Our goal: tune the pressure until the lattice parameter c of Sr2TiO4 (I4/mmm) comes to 12.40 Å, to within 0.01 Å. Each run is a PET-OMAD-S calculation done in UPET. The settings we can run are 0, 2, 4 and 8 GPa, and those are the only ones available to us.

We begin at 0 GPa, which gives 12.50 Å. Here the physics tells us where to go: pressure usually shortens the lattice parameters. Our value is too high, so we step to 4 GPa and get 12.38 Å.

The target lies between the results at 0 GPa and 4 GPa, so we try 2 GPa, which sits between them. It gives 12.44 Å. The settings 2 GPa and 4 GPa are next to each other, and the target of 12.40 Å falls between their results. Neither is close enough. The better of the two is 4 GPa, giving 12.38 Å. If we join the two results with a straight line, it reaches the target at about 3.3 GPa.

The table below lists every run from this section, in the order we ran them.

```
pressure (GPa)  c (Å)
0               12.50
4               12.38
2               12.44
```